Using GPAW 26.7.0 and PBE, the maximum zone-centre phonon frequency without LO shift of 12 crystals that contain hafnium is calculated candidate by candidate until one reaches 555.0 cm⁻¹ within 30.0 cm⁻¹.

The volume per atom of each candidate is known from earlier calculations and is listed in the table below.

| candidate | volume per atom (Å³) |
|---|---|
| HfPbO3 (cubic perovskite) | 14.488 |
| HfZnP2 (R3m) | 23.049 |
| HfTa (P4/mmm) | 20.373 |
| HfTi2C3 (P-3m1) | 11.032 |
| HfO2 (P4_2/mnm) | 12.886 |
| HfTiS4 (Cmmm) | 21.402 |
| HfSi2GeO8 (I-4m2) | 10.502 |
| HfO2 (fluorite) | 11.025 |
| HfWTe8 (P422) | 30.432 |
| HfW (Cmmm) | 18.475 |
| Hf2TaNbC4 (P4/mmm) | 11.861 |
| HfSiC2 (P3m1) | 13.363 |

Here we rely on earlier results for crystals that contain hafnium, in which a larger volume per atom mostly goes together with a lower maximum zone-centre phonon frequency without LO shift.

1. The first candidate is HfTi2C3, whose maximum zone-centre phonon frequency without LO shift comes out as 682.2 cm⁻¹.
2. To bring the value down, HfSiC2 is calculated (volume per atom 13.363 Å³, larger): 805.3 cm⁻¹.
3. Here the rule of thumb fails: HfSiC2 lies further from the target, so more than volume per atom matters. The search proceeds. To bring the result down, the search picks a crystal with a larger volume per atom: HfW (18.475 Å³). It gives 151.7 cm⁻¹.
4. Next, a linear estimate gives a volume per atom of about 15.321 Å³, and HfPbO3, with 14.488 Å³, is the closest candidate left. It gives 560.3 cm⁻¹.

Since this crystal meets the target, the search is complete after four runs.